# Strain along [001] under uniaxial stress as a handle on the band gap of Ca3Mn2O7 (Cmcm)

For Ca3Mn2O7 (Cmcm), the task is to tune the strain along [001] under uniaxial stress until the band gap is 0.34 eV to within 0.01 eV. The calculations were done with PBE in Quantum ESPRESSO 7.5. For reference, the setup only allows runs at -3.6, -2.4, -1.2 and 0 %.

The first run, at -3.6 %, gives 0.53 eV. That first value was too high, and because it came from the setting at the edge of the range, there's just one direction left to try. -1.2 % came next and gave 0.40 eV. Going by a straight line through the previous two points, the target should be near -0.1 %. At 0 %, the nearest setting on offer, the result is 0.34 eV. That's within the tolerance, so the search is done.